This section searches for the biaxial strain in the (0001) plane that brings the mean nearest-neighbour distance of Ge3Sn3N8 (P-6) to 1.9212 Å, to within 0.0010 Å, using PBE calculations in VASP 6.6.1. Runs are possible at -2.4, -1.2, 0, +1.2 and +2.4 %, and not at any setting in between.

The first run, at -2.4 %, gives 1.9023 Å. It is known that stretching a crystal usually moves its atoms apart. As the value obtained so far is too low, the search moves to 0 %, and the result there is 1.9137 Å. Drawing a straight line through the two latest points puts the target at roughly +1.6 %. At +1.2 %, the nearest available setting, the result is 1.9208 Å. This meets the target of 1.9212 Å within the tolerance, and no further runs are needed.